# Searching crystals that contain zinc for a given band gap

We look among 13 crystals that contain zinc for one whose band gap is 3.73 eV, to within 0.10 eV. Each candidate is calculated separately with DD-RSH-CAM in VASP. Structure relaxation was done separately, with PBEsol.

For each candidate we already have the mean atomic mass:

| candidate | structure | mean atomic mass (u) |
|---|---|---|
| ZnAlPS | R3m | 38.8 |
| TiZnN2 | I-42d | 35.3 |
| ZnAlAsS | R3m | 49.8 |
| ZnO | rock salt | 40.7 |
| Zn3Al3As2PS3 | Cm | 46.2 |
| ZnAu2SiS4 | I-4 | 77.0 |
| ZnAlSbTe | R3m | 85.4 |
| ZnCu2SiS4 | I-4 | 43.6 |
| ZnIn2S4 | P-42m | 60.5 |
| MgZnAl2Ga2O8 | Imm2 | 29.4 |
| Li2ZnSiS4 | I-4 | 29.4 |
| Mg2ZnAl3Sb3Te3 | Cm | 78.6 |
| ZnIn2Se2S2 | Cmm2 | 73.9 |

In earlier results for crystals that contain zinc, mean atomic mass and band gap mostly move in opposite directions: a higher mean atomic mass, a smaller band gap. That tells us where to look.

The first run, for ZnIn2S4, gives 2.92 eV. The result is below the target, so we move to a lower mean atomic mass. ZnAlAsS has 49.8 u and gives 2.44 eV. ZnAlAsS went the wrong way, against the rule of thumb. The mean atomic mass does not decide everything. We continue. Since that is too low, we pick a crystal with a lower mean atomic mass, namely MgZnAl2Ga2O8 at 29.4 u. It gives 7.11 eV. The last two results, on a straight line, point to a mean atomic mass of about 44.2 u. ZnCu2SiS4 is closest with 43.6 u and gives 3.48 eV. A straight line through the last two results puts the target at a mean atomic mass of about 42.6 u. Of the candidates left, ZnO comes nearest, at 40.7 u, and gives 3.75 eV. This crystal meets the condition, and the search ends here.